We search 9 films that contain selenium for an ionisation energy of 5.30 eV, allowing 0.04 eV. The candidates are calculated one after another with r2SCAN+rVV10, using the unnamed code. The geometry of each crystal was taken from a previous relaxation with r2SCAN. The table below lists the band gap of every candidate, taken from earlier calculations.

```
candidate	crystal structure	film	band gap (eV)
CdHg2Te2Se(11-20)	P3m1	6.9 Å	1.24
Cd2Hg3Te3Se2(010)	Cm	9.2 Å	1.16
GaInAg2Se4(100)	I-4	15.0 Å	0.65
Cu2GeSe3(010)	Cc	11.9 Å	0.31
MgZnSe2(10-10)	R-3m	7.7 Å	0.76
Zn2SeS(11-20)	P3m1	9.7 Å	2.69
BeAg2SnSe4(100)	I-4	5.9 Å	0.20
Zn2CdHg3Se3S3(10-10)	P31m	6.2 Å	2.04
FeAsSe(001)	P2_1/c	10.8 Å	0.15
```

The choice is guided by earlier results for films that contain selenium, in which a larger band gap mostly comes with a higher ionisation energy.

First, Cd2Hg3Te3Se2(010) is calculated. The result is 5.46 eV. The result is above the target. We therefore turn to a crystal with a smaller band gap, namely MgZnSe2(10-10) (0.76 eV), and obtain 5.29 eV. Since this result lies within the tolerance, this crystal is the one sought.